Search for a target effective hole mass among crystals of space group P4/mmm

Among 10 crystals of space group P4/mmm, one with an effective hole mass of 0.682 mₑ, to within 0.040 mₑ, is sought. Each candidate is calculated in turn with r2SCAN in VASP. Below is the minimum direct gap of each candidate, taken from earlier calculations.

| candidate | minimum direct gap (eV) |
|---|---|
| CsCd4P3 | 0.772 |
| Cs2SnPbF6 | 2.232 |
| Hf3SnPb2O9 | 2.577 |
| CaMg2SbN | 0.465 |
| ScH2F | 2.675 |
| Ba3ZrSn2O9 | 2.542 |
| YSc2GaN4 | 0.685 |
| BaZrGa2O6 | 2.576 |
| YAlN2 | 0.958 |
| Ti3SnPb2O9 | 1.620 |

Earlier data on crystals of space group P4/mmm show that the effective hole mass is mostly larger where the minimum direct gap is larger. This holds for crystals of space group P4/mmm and directs the search.

First, CsCd4P3 is calculated: 0.315 mₑ.

This is too low, so a crystal with a larger minimum direct gap is next: Ti3SnPb2O9, at 1.620 eV. It gives 0.473 mₑ.

The target lies above this value, so Cs2SnPbF6, at a larger minimum direct gap of 2.232 eV, is calculated next: 0.308 mₑ.

Contrary to the rule, Cs2SnPbF6 leads away from the target. The minimum direct gap alone does not decide the outcome, and the search continues. With the value too low, the next candidate is ScH2F, with a larger minimum direct gap (2.675 eV). It yields 0.681 mₑ.

This is the crystal sought. The search took four runs.